We look for the biaxial strain in the (110) plane that brings the density of ZrCoBi (half-Heusler) to 9.42 g/cm³ (tolerance 0.03 g/cm³), calculating with PBE in GPAW 26.7.0. Runs are only possible at the settings 0, +1.5, +3 and +4.5 %.

The first run, at 0 %, gives 9.93 g/cm³. The current result is too high, and stretching a crystal usually lowers its density. The search therefore moves to +1.5 % and obtains 9.75 g/cm³. The last two runs, joined by a straight line, point to about +4.3 %. The closest setting we can use is +4.5 %, giving 9.42 g/cm³. This is within the tolerance, so the search ends.

The runs discussed on this page are summarised in the table below, in the order they were made.

```
strain (%)  density (g/cm³)
0                      9.93
1.5                    9.75
4.5                    9.42
```